We want to find the thickness of a film with (100) faces at which RbLiS (P4/nmm) has a band gap of 2.201 eV, to within 0.010 eV, using PBEsol in VASP. Only the settings 6.5, 8.7, 10.9 and 13.1 Å are available for runs, so the search is limited to these.

Starting from 10.9 Å, the result is 2.277 eV. Because the result is too high and the trend is not yet known, a second calculation follows at 6.5 Å, with 2.022 eV. Since the results at 6.5 Å and 10.9 Å bracket the target, we try 8.7 Å, which lies between them, and get 2.202 eV. With 2.202 eV at 8.7 Å, the target of 2.201 eV is met, and the search ends after three runs.